Question: at which biaxial strain in the (0001) plane does the maximum zone-centre phonon frequency without LO shift of ZnHgS2 (P3m1) reach 332.48 cm⁻¹, within 1.00 cm⁻¹? Calculations with PBEsol in VASP 6.6.1 are used to answer it. Runs are available only at -3.6, -2.4, -1.2 and 0 %.

First, at 0 %: 325.52 cm⁻¹. Run one was made at the end of the range and returned too low a value. That leaves settings on one side only. -1.2 % comes next and gives 330.37 cm⁻¹. The last step went the right way but not far enough, so -3.6 %, further on, is next. It gives 340.63 cm⁻¹. Since the results at -3.6 % and -1.2 % bracket the target, the next run is at -2.4 %, which lies between them. Result: 335.43 cm⁻¹. No available setting meets the target. Neighbours -2.4 % and -1.2 % bracket 332.48 cm⁻¹, yet both miss the tolerance. Closest: -1.2 %, at 330.37 cm⁻¹. Linear interpolation puts the target at about -1.7 %.